The search covers 10 crystals of space group R-3c, looking for one with a volume per atom of 11.690 Å³, within 0.600 Å³. Each candidate is calculated separately with PET-MAD-S 1.6 in UPET. We already have the mean atomic mass of each crystal, as listed here.

```
candidate  mean atomic mass (u)
LiMoO3                    30.18
Cs4BaBr6                 104.40
In2S3                     65.16
In2O3                     55.53
LuBO3                     46.76
Na2H3                      9.80
Na2F3                     20.59
Na2Cl3                    30.47
In2Se3                    93.31
TeO3                      43.90
```

The search is guided by earlier results for crystals of space group R-3c, in which a higher mean atomic mass usually came with a larger volume per atom.

1. Calculated first, LiMoO3 yields a volume per atom of 10.163 Å³.
2. That is too low, so the next candidate should have a higher mean atomic mass: TeO3, at 43.90 u. It gives 11.553 Å³.

The value lies within the tolerance, which makes this crystal the answer to the search.